Calculations with PBE in Quantum ESPRESSO 7.5 determine which strain along [0001] under uniaxial stress brings the band gap of GaIn3O6 (R3) to 1.234 eV, within 0.002 eV. The available settings are restricted to -2.4, -1.2, 0, +1.2 and +2.4 %.

At +1.2 %, the first calculation yields 1.184 eV. Since the value is too low and its dependence on the setting is not yet known, a second run is made at +2.4 %. It gives 1.139 eV. The last two runs define a straight line that meets the target at about -0.1 %. At 0 %, the nearest setting available, the result is 1.217 eV.

Still short of the target, so the setting is pushed further to -2.4 %. Result: 1.238 eV. The target lies between the results at -2.4 % and 0 %, so the next run is at -1.2 %, between them. It gives 1.234 eV. This meets the target of 1.234 eV within the tolerance, and the search is complete after five runs.